We search 9 crystals that contain rubidium for one with an effective electron mass of 0.13 mₑ to within 0.01 mₑ, running PBE+D3(BJ) calculations in VASP one candidate at a time. All calculations start from structures relaxed earlier with PBEsol.

For each candidate, the band gap is known from earlier calculations and appears below.

```
candidate      structure  band gap (eV)
Rb3Ge3I6BrCl2         Cm           0.52
CsRbPb2Cl6        P4/mmm           1.95
Rb2S3             Cmc2_1           1.37
CsRbPb2F6         P4/mmm           2.79
RbSeCF3           P2_1/c           3.74
CsRbPb2Br6        P4/mmm           1.51
CsRbCl2           P4/mmm           4.84
CsRbPb2I6         P4/mmm           1.23
Rb3Ge3I6Br2Cl         Cm           0.57
```

Earlier results for crystals that contain rubidium show that those with a larger band gap mostly have a larger effective electron mass. We use this to guide the choice.

The first candidate is CsRbPb2F6, with an effective electron mass of 0.46 mₑ. Since the result is above the target, we pick a crystal with a smaller band gap, namely Rb3Ge3I6BrCl2 (0.52 eV). It gives 0.10 mₑ. From a straight line through the last two points, the target should sit at a band gap of about 0.71 eV. Rb3Ge3I6Br2Cl, at 0.57 eV, is the closest one left and gives 0.12 mₑ. That matches the target of 0.13 mₑ, so this is the crystal we were looking for, found after three runs.